The aim was to find the isotropic strain at which PbS (Cmcm) has a band gap of 1.32 eV, to within 0.02 eV, using PBE+D3(BJ) calculations in the unnamed code. The available runs are restricted to -1.83, -1, 0, +0.43, +1.31, +3.71 and +5.4 %, and intermediate settings were not computed.

The first run, at 0 %, gives 1.06 eV. This is too low, and since one run does not show which way to go, we made a second run at +0.43 %, which gives 1.08 eV.

A linear estimate from the last two runs points to about +5.59 %. We used +5.4 %, as near to this as possible, and found 1.33 eV. That is close enough to the target, 1.32 eV, and the search stops here after three runs.